A minimum direct gap of 0.934 eV, within 0.008 eV, was sought for W3MoTeSe7 (P3m1) by varying the strain along [1-100] under uniaxial stress. All runs were performed with r2SCAN in VASP 6.6.1. The geometries were taken from an earlier relaxation with rev-vdW-DF2. Runs are restricted to the settings 0, +1, +2 and +3 %.

A first run was made at 0 % and gave 1.041 eV. With the first run placed at the end of the range and its value found to be too high, the settings on one side were excluded. The calculation at +1 % followed and gave 0.987 eV.

A straight line through the last two runs reaches the target at about +2.0 %. The nearest available setting, +2 %, gave 0.934 eV. This lies within the tolerance, and the search was ended after three runs.

A complete list of the runs, arranged in order of execution, is given in the following table.

| strain (%) | minimum direct gap (eV) |
|---|---|
| 0 | 1.041 |
| 1 | 0.987 |
| 2 | 0.934 |